The question is at which strain along [010] under uniaxial stress the uniaxial stress of TaNbO5 (C2/m) reaches 12.12 GPa, within 1.00 GPa. Calculations with PBE in VASP answer it. Calculations are available only at -2, -1, +1 and +2 %, so the answer must be chosen from these settings.

At −2 %, the starting point, the result is −8.15 GPa.

Because more stretching needs more tensile stress, a value that is too low calls for a move to −1 %. That setting gives −4.59 GPa.

As the previous step helped but did not suffice, the setting is moved on to +2 %. The result is 12.05 GPa.

The result is within the tolerance, which ends the search after three runs.